We search 12 crystals of space group P2/m for a mean nearest-neighbour distance of 2.7559 Å, within 0.0300 Å, with one PBE calculation in VASP per candidate.

Known values of mean atomic mass for the candidates are given below.

| candidate | mean atomic mass (u) |
|---|---|
| MnNiO2 | 36 |
| TiNbMo2 | 83 |
| Li4FeCuO4 | 21 |
| Au3Pd2Pt2Rh | 162 |
| LuVMo2 | 104 |
| AlSbP2Cl2 | 47 |
| GaAl3As4 | 56 |
| Ni2PtSi4Ge | 62 |
| HfSi2GeO8 | 36 |
| LaAlAu3Si | 131 |
| AlCu5 | 57 |
| Fe2CoPt | 91 |

Since earlier results for crystals of space group P2/m show that a higher mean atomic mass mostly goes with a larger mean nearest-neighbour distance, the choice follows this trend.

1. For the first candidate, LuVMo2, the mean nearest-neighbour distance is 2.6593 Å.
2. This is too low, so a crystal with a higher mean atomic mass follows: LaAlAu3Si (131 u), which gives 2.7826 Å.

The search therefore ends here, with this crystal as the one sought.